The aim here is to find the biaxial strain in the (001) plane at which YFe2Ge2 (I4/mmm) has a quasiparticle mass enhancement of 1.561, to within 0.007, using PBEsol+DMFT in w2dynamics 1.1.5 on the bands of Quantum ESPRESSO 7.5. The crystal structures had been relaxed beforehand with PBEsol. DMFT describes the paramagnet at 600 K. We can run calculations at 0, +0.75, +1.5 and +2.25 %, and at no other settings.

Our first run is at 0 % and gives 1.683. With the first run already at an end of the range and its value too high, there was just one direction left to go. Moving that way to +0.75 % gave 1.611. A straight line through the last two runs reaches the target at about +1.27 %. The nearest available setting is +1.5 %, which gives 1.565. With the result inside the tolerance around the target of 1.561, the search is complete.

The runs discussed so far are gathered below, listed in the sequence in which they were done.

| strain (%) | mass enhancement |
|---|---|
| 0 | 1.683 |
| 0.75 | 1.611 |
| 1.5 | 1.565 |